Question: at which biaxial strain in the (010) plane does the density of WMo3S8 (Imm2) reach 5.584 g/cm³, within 0.020 g/cm³? Calculations with optB88-vdW in CP2K are used to answer it. The available settings are restricted to -2, -1, 0, +1 and +2 %.

At -1 %, the first calculation yields 5.532 g/cm³.

With the result too low, the search turns to the side indicated by physics: stretching a crystal usually lowers its density. Accordingly, -2 % is run next and returns 5.618 g/cm³.

No available setting meets the target. The neighbouring settings -2 % and -1 % give results on either side of 5.584 g/cm³, both outside the tolerance. Closest is -2 %, with 5.618 g/cm³. Linear interpolation between the two places the target at about -1.6 %.